**Search among crystals that contain selenium for a given band gap**

To find which of 10 crystals that contain selenium has a band gap of 0.24 eV within 0.04 eV, I calculated the candidates one by one using GPAW 26.7.0 at the GLLB-SC level. The geometry of each crystal comes from a prior relaxation with PBE+D3(BJ). The following table gives the known mean atomic mass for every candidate.

```
candidate          mean atomic mass (u)
WMoTeSe3 (P2/m)                   107.4
ZrHfSe3S (Pm)                      89.8
Ga2TeSe (P-3m1)                    86.5
ScSb3Te5Se (Cm)                   112.7
Ga4Se3S (P-6m2)                    68.5
BiSbTe2Se (R3m)                   133.0
SnSeS (P2/m)                       76.6
Sb2Te2Se (R3m)                    115.5
GaIn3TeSe3 (P3m1)                  97.3
Ga2TeSe (Cm)                       86.5
```

The choice was guided by earlier results for crystals that contain selenium, in which a higher mean atomic mass mostly came with a smaller band gap.

A first calculation for Ga4Se3S gave 1.53 eV.

This is too high, so I turned to a crystal with a higher mean atomic mass: BiSbTe2Se, whose mean atomic mass is 133.0 u. It gave 0.23 eV.

With this result inside the tolerance, this crystal is the one sought, found after two runs.